The aim is to find the shear strain between [001] and [110] at which the minimum direct gap of BaSrTi2O6 (Fm-3m) reaches 1.779 eV, to within 0.006 eV. Calculations with PBE in GPAW 26.7.0 are used for this. The choice of setting is confined to 0, +1.12, +2.25 and +3.38 %.

The first run, at +1.12 %, gives 1.761 eV. As the value is too low and the direction is not yet known, the next run is at +2.25 %. It yields 1.732 eV. A straight line through the last two runs reaches the target at about +0.4 %. The nearest available setting is 0 %, which gives 1.789 eV. No available setting gives 1.779 eV within the tolerance. The neighbouring settings 0 % and +1.12 % bracket it, and 0 % is the closer, with 1.789 eV. On a straight line between them, the target is reached at about +0.4 %.